For Pb2SeS (P4/mmm), the minimum direct gap depends on the biaxial strain in the (001) plane. Runs with PBE in VASP find the biaxial strain in the (001) plane that gives 0.455 eV, within 0.020 eV. The choice of setting is limited to -2.4, -1.2, 0, +1.2 and +2.4 %.

The search starts at −1.2 %. The result is 0.269 eV.

The value is too low. One run does not show the direction. A second run at +1.2 % gives 0.443 eV.

The target 0.455 eV is met within the tolerance. The search ends here.